We determine at what biaxial strain in the (0001) plane the band gap of CsNaF2 (R-3m) comes to 5.28 eV within a tolerance of 0.01 eV. The calculations are carried out with PBEsol in Quantum ESPRESSO. Before these calculations, the crystal structures had been relaxed with PBE. Runs are available at 0, +0.5, +1 and +1.5 % and at no other setting.

A first calculation at +0.5 % gives a value of 5.31 eV. The first value is above the target, and to learn which direction to take, we perform a second run at +1.5 %, where the result is 5.24 eV.

A linear estimate based on the two latest runs puts the target near +0.93 %. Running at +1 %, the nearest available setting, we obtain 5.28 eV. Since this falls inside the tolerance, the search ends, after three runs in total.